Effect of pressure on the volume per atom of Na2SnPbO4 (P-6m2)

This section determines the pressure at which Na2SnPbO4 (P-6m2) has a volume per atom of 16.70 Å³, within 0.09 Å³, using PBE in VASP. Runs are restricted to 0, 2.5, 5 and 10 GPa, and no intermediate settings can be computed.

The first run, at 2.5 GPa, gives 16.03 Å³.

Because pressure lowers the volume per atom, a value that is too low calls for a move toward 0 GPa. The run there gives 16.65 Å³. With this, the search is complete after two runs.